Searching over the pressure to reach a target change in volume per atom for InSi (I-4m2)

We searched for the pressure at which InSi (I-4m2) had a change in volume per atom of -2.0 %, allowing a deviation of 0.1 %. All runs used PBEsol in GPAW. We could only run calculations at 0.5, 1, 1.5 and 2 GPa, so we limited the search to these settings.

As a starting point we chose 0.5 GPa. The result was -0.7 %. We had started at one end of the range, and the result there was already too high. Because no setting lay further out on that side, the search could only continue in the other direction. The next run used 1 GPa and returned -1.4 %. Using a linear estimate from the last two runs, we expected the target at about 1.43 GPa. The run at 1.5 GPa, the nearest available setting, gave -2.0 %. This was close enough. The setting 1.5 GPa gave -2.0 %, and the search was finished after three runs.